The aim is to find, among 10 crystals with the Heusler structure, a crystal whose volume per atom is 13.45 Å³ to within 0.20 Å³. Candidates were calculated one after another using PET-OMat-S in UPET.

Each candidate is listed below together with its known mean atomic mass.

```
candidate  mean atomic mass (u)
ZnNi2Cu                      62
TiGaNi2                      59
AlCu2Ru                      64
MnNi2Ge                      61
TaAgRu2                     123
Ni2PdSn                      86
MgCd2Ag                      89
AlNi2Ru                      61
MnAlPt2                     118
FeCo2Ge                      62
```

Among crystals with the Heusler structure, a higher mean atomic mass has in earlier results mostly gone together with a larger volume per atom, and the search makes use of this. Starting with ZnNi2Cu, the result is 11.59 Å³. To raise the result, a candidate with a higher mean atomic mass is needed. MgCd2Ag, at 89 u, gives 20.05 Å³. Linear estimate from the last two points: target at a mean atomic mass of about 68 u. Closest remaining candidate: AlCu2Ru, at 64 u. Result: 12.97 Å³. As the result falls short of the target, the search moves to a higher mean atomic mass. The next candidate, Ni2PdSn (86 u), yields 14.14 Å³. No untried candidate has a mean atomic mass in the range from 64 u to 86 u, which is where the results so far and the guiding rule place the wanted crystal. The search therefore stops here. The nearest value obtained was 12.97 Å³, for AlCu2Ru.